Finding the biaxial strain in the (001) plane that gives TaAlO4 (Cmc2_1) a set minimum direct gap

Find, with PBEsol in the unnamed plane-wave code, the biaxial strain in the (001) plane that gives TaAlO4 (Cmc2_1) a minimum direct gap of 3.46 eV within 0.03 eV. The search is restricted to the settings -1.5, -0.75, 0, +0.75 and +1.5 %.

A first run at 0 % yields 3.32 eV.

The value falls short of the target. A second run at +0.75 %, to find the direction, gives 3.17 eV.

Drawing a straight line through the last two results gives roughly -0.70 %. The closest setting, -0.75 %, yields 3.47 eV.

This is within the tolerance of the target, so the search ends.

The runs are listed below in the order in which they were made.

\begin{tabular}{lr}
\hline
strain (\%) & minimum direct gap (eV) \\
\hline
0 & 3.32 \\
0.75 & 3.17 \\
-0.75 & 3.47 \\
\hline
\end{tabular}